### Matching a wanted ionisation energy within a set of films with (11-20) faces that contain phosphorus

The task is to find, among 8 films with (11-20) faces that contain phosphorus, one whose ionisation energy is 5.73 eV, within 0.03 eV. Candidates are calculated one after another with MS2 in GPAW. Before these calculations, the structures were relaxed with PBE.

We start from the band gap of each candidate, known from earlier calculations:

| candidate | crystal structure | film | band gap (eV) |
|---|---|---|---|
| Al2GaP3(11-20) | P3m1 | 7.8 Å | 1.7 |
| GaP(11-20) | wurtzite | 9.7 Å | 1.9 |
| Ga3SbAsP(11-20) | P3m1 | 6.2 Å | 0.4 |
| AlB2P3(11-20) | P3m1 | 8.5 Å | 0.8 |
| B2PN(11-20) | R3m | 10.2 Å | 0.3 |
| Al2AsP(11-20) | R3m | 17.9 Å | 1.3 |
| GaAlP2(11-20) | P3m1 | 9.7 Å | 2.0 |
| AlGaPN(11-20) | R3m | 7.1 Å | 1.3 |

We choose candidates with one rule in mind: in earlier results for films with (11-20) faces that contain phosphorus, those with a larger band gap mostly had a higher ionisation energy.

We start with Ga3SbAsP(11-20). Its ionisation energy comes out as 5.19 eV. That's too low, so next is a crystal with a larger band gap: Al2AsP(11-20), at 1.3 eV. It gives 5.74 eV. This crystal meets the target, and the search ends after two runs.